Which strain along [100] under uniaxial stress gives Zn2CdSeS2 (I-4m2) a volume per atom of 21.97 Å³, within 0.01 Å³? We answer this with PBEsol calculations in VASP 6.6.1. Here the calculation accepts only a few settings, namely -1, 0, +1 and +2 %.

The first run, at 0 %, gives 22.05 Å³.

So far the result is too high. We know that stretching a crystal usually gives it more volume. This points us to -1 %, and the run there gives 21.97 Å³. We are now within the tolerance, so no further run is needed. The search takes two runs in total.